**Pressure as a handle on the minimum direct gap of Ta2O5 (I4/mmm)**

For Ta2O5 (I4/mmm), the task is to tune the pressure until the minimum direct gap is 1.79 eV to within 0.01 eV. The calculations were done with AM05 in ABINIT. Structural relaxation was done separately, with PBE, before any of these values were calculated. Only 0, 2.5, 5 and 10 GPa are available as settings for the runs, so intermediate values can't be checked directly.

The first setting tried is 0 GPa, which gives 1.60 eV. Since the first run used an extreme setting and its value was too low, the search can only move one way from there. The next run, with 2.5 GPa, gave 1.64 eV. From the last two runs, a linear estimate gives about 11.9 GPa. The next run is at 10 GPa, the closest setting available, and it gives 1.79 eV. That's within the tolerance, so the search is done.